Screening of crystals that contain germanium by band gap

Among 12 crystals that contain germanium, the one with a band gap of 2.958 eV, within 0.200 eV, is sought. The band gap is calculated with WC in GPAW 26.7.0 for one candidate at a time. The crystal structures used here had been relaxed beforehand with PBEsol.

The candidates are listed below together with their mean atomic mass, which is known beforehand.

```
candidate,mean atomic mass (u)
GeBiSbSe4 (I-4m2),103
Ge3N4 (P31c),39
Ti2GeO6 (C2),29
Mg2TiGeO6 (R3),27
MgZnGe2O6 (R3),33
Y2HfGeO7 (Cm),49
Ti3Ir3Si2Ge (P-62m),94
Cr3Ge (Pm-3n),57
ZrSiGe2O8 (Cmmm),33
Zr4Ni4Si3Ge (Pm),63
Si3GeSn2 (Cm),66
Zn2SiGeN4 (Pc),36
```

Earlier results for crystals that contain germanium show that those with a higher mean atomic mass mostly have a smaller band gap. This is used to guide the choice of candidates. A first calculation is made for Ge3N4, yielding 2.183 eV. The last result falls short of the target. A candidate with a lower mean atomic mass is therefore calculated: Mg2TiGeO6 (27 u), which yields 3.271 eV. From the last two results, a linear estimate points to a mean atomic mass of roughly 30 u. Among those left, Ti2GeO6 is closest with 29 u. It returns 3.828 eV. The calculation of Ti2GeO6 does not follow the rule of thumb, as the result moved away from the target. Other factors besides the mean atomic mass are thus involved, and the search continues. A higher mean atomic mass is sought in the next candidate because the last result lies above the target. This leads to Zn2SiGeN4, with 36 u, which gives 2.685 eV. This result is below the target, so a crystal with a lower mean atomic mass is taken next: MgZnGe2O6, whose mean atomic mass is 33 u. It gives 2.850 eV. The search ends here, since this crystal reaches the target of 2.958 eV within the tolerance after five runs.